Using PBEsol in VASP 6.6.1, we look for the pressure that brings the effective hole mass of Li2MoGeO6 (R-3) to 1.892 mₑ, within 0.007 mₑ. The set of possible runs is fixed: 0, 2, 4, 6 and 8 GPa.

At 0 GPa, the first value obtained is 1.914 mₑ. The first run used the setting at one end of the range, and its value came out too high. That leaves only the settings on one side, so 4 GPa is tried next. It gives 1.847 mₑ. On a straight line through the two most recent points, the target would be met at about 1.3 GPa. The closest available setting, 2 GPa, gives 1.877 mₑ. None of the available settings is within the tolerance. The target, 1.892 mₑ, falls between the results for 0 GPa and 2 GPa, and these two are neighbours. Of the two, 2 GPa is closer, with 1.877 mₑ. Drawing a straight line between the two results gives about 1.2 GPa for the target.